**On the biaxial strain in its plane at which GaInSeS (single layer) attains a set electron affinity**

For GaInSeS (single layer), the biaxial strain in its plane is varied until the electron affinity equals 3.539 eV within 0.008 eV. All runs use r2SCAN in GPAW 26.7.0. Only the settings -0.75, 0, +0.75 and +1.5 % can be used for runs.

First, +1.5 % is tried, giving 3.636 eV. The result from the first run, made at one end of the settings, is too high. The search is thus confined to one side, and +0.75 % follows. The value obtained is 3.596 eV. The last two runs, joined by a straight line, point to about -0.32 %. At 0 %, the nearest available, 3.554 eV is obtained. The direction was right, the step too short. The next run, at -0.75 %, gives 3.514 eV. No available setting satisfies the tolerance. -0.75 % and 0 % are neighbours whose results enclose 3.539 eV, but neither is close enough. 0 % is the closest, with 3.554 eV. Linear interpolation between them gives about -0.28 %.